**Candidates for a target ionisation energy among films with (001) faces**

Objective: identify which of 17 films with (001) faces has an ionisation energy of 5.753 eV, within 0.100 eV. The ionisation energy is calculated with LDA in VASP, one candidate at a time. The geometries used here come from an earlier relaxation with r2SCAN.

Band gap for each candidate, from earlier calculations:

```
candidate       crystal structure                     film  band gap (eV)
Na4ZnCdS4(001)               I222                   21.8 Å            1.9
NaBrO3(001)                 P2_13                   13.3 Å            4.4
CsI3(001)                    Pnma                   10.1 Å            1.9
HfO2(001)                  P2_1/c                    5.2 Å            4.1
Pb3Se2S(001)                 Immm                   12.8 Å            0.9
ThGeO4(001)                I4_1/a                    8.6 Å            3.8
TiO2(001)                    C2/m                   12.5 Å            2.4
SrS(001)                rock salt                   12.0 Å            2.3
Al4GeO8(001)                 C2/m                   22.7 Å            2.2
GaAs(001)                    Pa-3                    3.5 Å            1.6
TaInO4(001)                  P2/c                   10.4 Å            2.7
CuAgCl2(001)                    –  11 Å, Cu at the surface            0.3
BaWO4(001)                 I4_1/a                   12.5 Å            4.4
RbCl(001)               rock salt                   16.7 Å            4.5
Hf2N2O(001)                  C2/c                    9.6 Å            0.6
GeO2(001)                P4_12_12                   12.6 Å            2.1
Y2HfO5(001)                  Cmcm                   16.1 Å            3.1
```

Guide for films with (001) faces: a larger band gap mostly means a higher ionisation energy, according to earlier results. Starting with HfO2(001), the calculated ionisation energy is 7.458 eV. The result is above the target, so the next candidate has a smaller band gap: TiO2(001), at 2.4 eV. It gives 7.245 eV. The last value is too high. Moving to a smaller band gap, the next candidate is Pb3Se2S(001), with 0.9 eV. It gives 4.938 eV. Joining the last two results by a straight line gives a band gap of roughly 1.4 eV for the target. The closest candidate left is GaAs(001), with 1.6 eV. It gives 5.687 eV. Result accepted: GaAs(001), with 5.687 eV. This meets the target of 5.753 eV after four runs.